## Setting the shortest interatomic distance of BP (zinc blende) through the shear strain ε_xy

I search for the shear strain ε_xy that gives BP (zinc blende) a shortest interatomic distance of 1.933 Å, within 0.001 Å. The runs use LDA in the unnamed code. Keep in mind that the setup allows 0, +0.29, +0.57, +0.86, +1.14, +1.43, +1.71 and +2 % and nothing else.

My first run is at 0 %. It gives 1.944 Å. The first run was made at an extreme of the available settings, and the value obtained was too high. Only the settings on one side therefore remain, and +1.14 % is taken next. It gives 1.935 Å. A straight line through the last two runs reaches the target at about +1.39 %. The nearest setting available is +1.43 %, and it gives 1.933 Å. This lies within the tolerance, so I stop the search.

Here are all of those runs in one table, in the order I made them.

| strain (%) | shortest distance (Å) |
|---|---|
| 0 | 1.944 |
| 1.14 | 1.935 |
| 1.43 | 1.933 |